The question was at which thickness of a film with (110) faces the minimum direct gap of InCuSe2 (I-42d) reached 0.9 eV, within 0.1 eV. I answered it with calculations using PBEsol in GPAW. I was limited to runs at 4.1, 6.1, 8.2 and 10.2 Å, so no intermediate settings were tried.

The starting point was 4.1 Å, and the run there gave 1.3 eV.
The result from the first run, made at an end setting, was too high. Because no setting existed past that end, the search could only continue in one direction, and 8.2 Å gave 0.7 eV.
The results at 4.1 Å and 8.2 Å bracketed the target, so I ran 6.1 Å next, between them, and got 0.9 eV.
With that run inside the tolerance, the search was complete after three runs.

Here are all the runs described above, in the order I ran them:

```
thickness (Å),minimum direct gap (eV)
4.1,1.3
8.2,0.7
6.1,0.9
```